**Adjusting pressure to bring SrMgHfTiO6 (F-43m) to a target minimum direct gap**

Target for SrMgHfTiO6 (F-43m): a minimum direct gap of 3.057 eV, within 0.008 eV. I vary the pressure and calculate each setting with HSEsol in VASP. Structure relaxation was done earlier, with PBEsol. Runs are possible at 0, 2, 4 and 8 GPa only, so I have to work with those points.

First run at 0 GPa: 2.997 eV. My first run was at one end of the range of settings, and its value came out too low. That leaves only settings on one side, so I ran 4 GPa next. It gives 3.075 eV. The target is bracketed by 0 GPa and 4 GPa. Next run at 2 GPa: 3.037 eV. No setting reaches 3.057 eV within the tolerance. The neighbouring settings 2 GPa and 4 GPa give results on either side of it, but neither is close enough. The closest is 4 GPa, at 3.075 eV. A straight line between the two results reaches 3.057 eV at about 3.1 GPa.